The task is to find the thickness of a film with (001) faces that brings the electron affinity of KF (rock salt) to 0.86 eV, within 0.01 eV. Each run is a calculation with PBE in GPAW. Calculations are available only at the following settings: 5.4, 8.1, 10.8 and 13.5 Å.

The first run, at 13.5 Å, gives 0.81 eV. The value from the first run is too low. That run used the outermost setting, so nothing lies further in that direction. We therefore turn to 10.8 Å, and obtain 0.82 eV.

The step was in the right direction but too small. The next setting is 8.1 Å. There the value is 0.86 eV. This is within the tolerance. No further run is needed.